For Ta3VN4O4 (Cm) I wanted the strain along [010] under uniaxial stress at which the uniaxial stress reaches 7.3 GPa, within 0.7 GPa. I searched for it with RPBE calculations in SIESTA. The settings are limited to -3, -1.5, +1.5 and +3 %, so any run has to use one of them.

I began with a run at -1.5 % and got -3.7 GPa.

At this point the result was too low. It is known that more stretching needs more tensile stress, and that told me which side to search on. The next setting was +1.5 %, with a result of 3.8 GPa.

Following a straight line through the last two runs leads to about +2.9 %. The nearest available setting, +3 %, gave 7.5 GPa.

Since this lies within the tolerance, no further runs were needed. The search took three runs in total.

The runs described above appear in the table below, earliest first.

| strain (%) | uniaxial stress (GPa) |
|---|---|
| -1.5 | -3.7 |
| 1.5 | 3.8 |
| 3 | 7.5 |